## Searching films with (100) faces for a set work function

We searched 9 films with (100) faces for a work function of 4.55 eV within 0.07 eV, running PBE in VASP on one candidate at a time.

From earlier calculations, the candidates had the following values of mean nearest-neighbour distance:

```
candidate,crystal structure,film,mean nearest-neighbour distance (Å)
ScCuP2(100),P4/nmm,3.6 Å,2.3648
V3Mn3S2O10(100),–,"10 Å, S at the surface",1.9215
Pd3Pt2(100),C2/m,8.1 Å,2.7086
GaAu(100),Pnma,9.3 Å,2.6274
NiSb2(100),Pnnm,7.8 Å,2.4838
TiIrO4(100),I-4m2,3.9 Å,1.8750
HfW(100),Cmmm,8.3 Å,2.7430
TiAl3(100),I4/mmm,7.7 Å,2.7209
YPd2Sb2(100),P4/nmm,8.9 Å,2.7428
```

The choice was guided by earlier results for films with (100) faces: a larger mean nearest-neighbour distance mostly went with a smaller work function.

We started with GaAu(100), which gave 4.29 eV. The value fell short of the target, so we moved to a smaller mean nearest-neighbour distance and took NiSb2(100) (2.4838 Å), which gave 4.44 eV. Following a straight line through the last two points to a mean nearest-neighbour distance of about 2.3785 Å, we chose ScCuP2(100) (2.3648 Å). The result was 4.63 eV. The search closed after three runs without a result. Judged by the values obtained and the rule guiding the search, the mean nearest-neighbour distance sought lay between 2.3648 Å and 2.4838 Å. None of the candidates not yet computed fell within those limits. The closest value was 4.63 eV, for ScCuP2(100).